For InSb (wurtzite), we want the thickness of a film with (10-10) faces at which its ionisation energy equals 4.75 eV within 0.02 eV. Runs with WC in GPAW settle this. The calculations start from structures that had already been relaxed with PBEsol. Only the settings 4, 8, 11.9 and 15.9 Å were available for the calculations.

At 15.9 Å, the first calculation gives 4.41 eV. With the first run at an extreme setting and its value too low, every remaining setting lies on one side of it. Of these, we take 11.9 Å next, and it gives 4.45 eV. The step helped but fell short, so we push on to 8 Å. The result is 4.51 eV. The direction was right, the step too small. At 4 Å, further on, the result is 4.75 eV. That is close enough to the target of 4.75 eV, and the search stops after four runs.